The question is which pressure brings the transverse speed of sound of NbP (I4_1md) to 4.18 km/s, within 0.01 km/s. Each run uses PBEsol in VASP. Available settings for runs: 0, 3, 6 and 12 GPa, and none in between.

At 0 GPa, the result is 4.15 km/s. The first run used the extreme setting and gave a value that is too low, so only settings on one side remain. The next is 6 GPa, which gives 4.21 km/s. A linear estimate from the last two runs puts the target near 3.0 GPa. The closest setting, 3 GPa, yields 4.18 km/s. The result lies within tolerance, and the search is complete after three runs.

All runs, in the order made:

```
pressure (GPa)  transverse speed of sound (km/s)
0                                           4.15
6                                           4.21
3                                           4.18
```